# Searching among films with (001) faces that contain oxygen for a crystal with a given band gap

Here I look among 16 films with (001) faces that contain oxygen for one with a band gap of 3.397 eV within 0.300 eV, calculating each candidate in turn with r2SCAN in VASP 6.6.1.

From earlier calculations, the candidates have the following mean nearest-neighbour distances.

```
candidate	crystal structure	film	mean nearest-neighbour distance (Å)
BaO(001)	rock salt	8.2 Å	2.6898
SnO2(001)	Pbcn	13.1 Å	2.0241
BeO(001)	P4_2/mnm	10.8 Å	1.5817
NaBrO3(001)	P2_13	10.0 Å	1.8014
CsClO4(001)	F-43m	4.0 Å	1.7591
TaInO4(001)	P2/c	5.2 Å	1.9102
Ag2CO3(001)	P2_1/m	14.8 Å	1.5781
MgHf2O5(001)	Cmcm	10.4 Å	1.9537
LiTiO2(001)	I4_1/amd	8.4 Å	2.0107
CaSO4(001)	Cmcm	7.0 Å	1.6121
BaCuO2(001)	Cmcm	8.0 Å	2.0560
PbO2(001)	rutile	6.8 Å	2.0903
Sb2O3(001)	Pccn	5.4 Å	1.9807
LiScO2(001)	P4_12_12	4.9 Å	1.9005
Ba2MoO4(001)	I4/mmm	20.2 Å	2.2359
ZrGeO4(001)	I4_1/a	5.3 Å	1.8319
```

Among films with (001) faces that contain oxygen, a larger mean nearest-neighbour distance has mostly gone with a smaller band gap in earlier results, and this guides my choice.

1. The first candidate is BaCuO2(001). Its band gap is 0.759 eV.
2. The value is too low, so the next candidate is CsClO4(001), with a smaller mean nearest-neighbour distance of 1.7591 Å. It yields 6.396 eV.
3. I draw a straight line through the last two results. It meets the target at a mean nearest-neighbour distance near 1.9171 Å, so I take TaInO4(001), with 1.9102 Å, and get 3.324 eV.

With this I have found the crystal for the target of 3.397 eV after three runs.